# Which of the films that contain boron has the wanted electron affinity

Among 8 films that contain boron, which one has an electron affinity of 4.44 eV, within 0.03 eV? To answer this, we calculate the electron affinity with PBE in VASP, one candidate after another.

We begin with known results. Earlier calculations provide the band gap of each candidate, as listed below.

\begin{tabular}{lrrr}
\hline
candidate & crystal structure & film & band gap (eV) \\
\hline
B2AsN(010) & C2/m & 6.5 Å & 0.3 \\
LiGeBO4(100) & I-4 & 6.8 Å & 3.3 \\
KBH4(110) & F-43m & 11.9 Å & 5.2 \\
BN(110) & zinc blende & 11.5 Å & 2.5 \\
GaBP2(11-20) & P3m1 & 7.1 Å & 0.9 \\
Al2BAs3(11-20) & P3m1 & 5.8 Å & 0.2 \\
Al3B3AsN5(11-20) & – & 9 Å, As at the surface & 1.5 \\
BP(10-10) & wurtzite & 13.8 Å & 0.5 \\
\hline
\end{tabular}

The choice is guided by a trend. For films that contain boron, those with a larger band gap mostly show a smaller electron affinity.

The first candidate is B2AsN(010). Its electron affinity comes out as 4.72 eV.

The result lies above the target. We therefore turn to a crystal with a larger band gap: BP(10-10), at 0.5 eV. Its value is 4.46 eV.

This is the crystal we were looking for.